The pressure is sought at which HfNb2N3 (P4/mmm) has a volume per atom of 10.657 Å³ (tolerance 0.010 Å³). Runs are done with PET-OMAD-S in UPET 0.3.1. The available settings are limited to 0, 1.5, 3, 4.5 and 6 GPa, and no runs are possible in between.

Run 1 at 0 GPa: 10.828 Å³.

The result so far is too high, and pressure lowers the volume per atom. On that basis the search continues with 1.5 GPa, which returns 10.770 Å³.

Fitting a straight line to the last two results puts the target near 4.4 GPa. A run at 4.5 GPa, the nearest available setting, yields 10.654 Å³.

That meets the target of 10.657 Å³ within the set tolerance, so no further runs are needed.